At which thickness of a hydrogen-capped film with (001) faces does the minimum direct gap of Ge (P4_32_12) reach 1.36 eV? We allow a tolerance of 0.04 eV and find the answer with PBE calculations in GPAW 26.7.0. It helps to know from the start that runs are possible only at 5.4, 7.2, 9 and 10.7 Å and at no setting in between.

As a starting point we choose 10.7 Å, and the calculation gives 1.16 eV.

With 9 Å, the next run gives 1.35 eV. We chose this setting because the first run, made at one end of the range, gave a value that was too low, which leaves only the settings on one side.

That result lies within the tolerance, and we can stop here. The search took two runs.